Finding a target electron affinity among films that contain gallium

Starting from 13 films that contain gallium, candidates were calculated one by one with rSCAN in VASP to find one with an electron affinity of 4.122 eV, within 0.040 eV. Before these calculations, all structures were relaxed with PBE.

Values of the band gap were available from earlier calculations for all candidates. They are collected in the table below.

```
candidate,crystal structure,film,band gap (eV)
GaAlN2(11-20),R3m,4.7 Å,1.6
GaP(0001),R-3m,6.4 Å,2.0
AlGaPN(11-20),P3m1,5.3 Å,1.3
GaAgSbCl(11-20),R3m,8.7 Å,1.7
GaInBiAs(11-20),R3m,8.9 Å,0.7
GaSb(110),zinc blende,13.2 Å,0.6
Al3Ga2As5(11-20),R3m,8.1 Å,1.4
GaAl3N4(11-20),P3m1,7.9 Å,2.7
AlGa2SbAs2(11-20),P3m1,10.4 Å,1.0
AgGaS2(110),I-42d,6.1 Å,2.2
Al2Ga3As5(100),Imm2,8.1 Å,1.4
Ga3In2As5(100),Imm2,8.4 Å,1.2
AlGa2P2N(010),Cm,7.3 Å,2.0
```

Candidates were chosen using a trend seen in earlier results for films that contain gallium, where a larger band gap mostly came with a smaller electron affinity.

The first calculation, for AgGaS2(110), gave an electron affinity of 4.078 eV. To raise the value, a smaller band gap was needed. GaP(0001), with a band gap of 2.0 eV, came next and gave 3.071 eV. Against expectation from the band gap, the result for GaP(0001) moved away from the target. The search continued with other candidates. Being too low, this pointed to a crystal with a smaller band gap. The choice was GaSb(110), with 0.6 eV, and it gave 4.157 eV. With 4.157 eV, GaSb(110) came within the tolerance, and the search stopped after three runs.